I searched 12 crystals of space group P4/mmm for a maximum zone-centre phonon frequency without LO shift of 222.41 cm⁻¹, allowing 20.00 cm⁻¹. The calculations were made with PBE in the unnamed code, one candidate after another.

From earlier calculations, the mean nearest-neighbour distance of every candidate is already known. The values are as follows.

```
candidate	mean nearest-neighbour distance (Å)
Al2Mo	2.6668
Cd2AgCCl	2.4498
NaLiSc2Te4	2.9253
CsCa2Nb3O10	2.0812
Ba2ZrNbO6	2.2433
Hf3NbO8	2.1933
TiAl	2.8246
NaSc2AgTe4	2.9716
Al5Cu3Ru2	2.5684
Ta3NbO8	2.1217
Al5Co2Cu3	2.5202
Cs2ZrCl2F4	2.5599
```

In earlier results for crystals of space group P4/mmm, the mean nearest-neighbour distances and maximum zone-centre phonon frequencies without LO shift mostly move in opposite directions, a larger mean nearest-neighbour distance going with a lower maximum zone-centre phonon frequency without LO shift. I used this when choosing among the candidates.

For CsCa2Nb3O10, the first candidate, the result was 904.28 cm⁻¹. As the value was too high, I moved to NaSc2AgTe4, whose mean nearest-neighbour distance of 2.9716 Å is larger. It gave 225.53 cm⁻¹. This is the crystal I was looking for, so the search ends here.